At which pressure does the Fermi velocity of InCuO2 (P4mm) hit 5.2 ×10⁵ m/s, within 0.1 ×10⁵ m/s? We find out by running PBE calculations in Quantum ESPRESSO. The choice is restricted to the settings we can actually run, which are 0, 1.5, 3 and 6 GPa.

The first run, at 0 GPa, gives 4.9 ×10⁵ m/s. The starting run used an end-of-range setting, and the result undershot. Only one side is left to try, so 1.5 GPa comes next, with a result of 5.2 ×10⁵ m/s. The search ends here, since this is within the tolerance. Total: two runs.